At what biaxial strain in the (11-20) plane does the mean nearest-neighbour distance of WSi2 (P6_222) reach 2.54 Å, to within 0.01 Å? We answer this with calculations using r2SCAN in VASP 6.6.1. Only the settings -2, -1, 0, +1 and +2 % can be computed. Intermediate values are not available.

Starting at 0 %, the result is 2.56 Å. It is known that stretching a crystal usually moves its atoms apart. With the present result too high, that points us towards -1 %, and the calculation there gives 2.54 Å. This lies within the tolerance, so we are finished after two runs.